Calculations with LDA, run in Quantum ESPRESSO 7.5, are used to locate the share of As replaced by P at which the mean nearest-neighbour distance of AlAs (rock salt) comes to 2.555 Å, with a tolerance of 0.005 Å. Calculations are available at 0, 25, 50, 75 and 100 % and at no other settings.

The search opens with a run at 0 %, which gives 2.610 Å. The first run was placed at one end of the range of settings, and its result came out too high. Only settings on one side are left to try, so the search moves to 50 %, which gives 2.556 Å. Here the result agrees with the target of 2.555 Å to within the tolerance, and the search closes after two runs.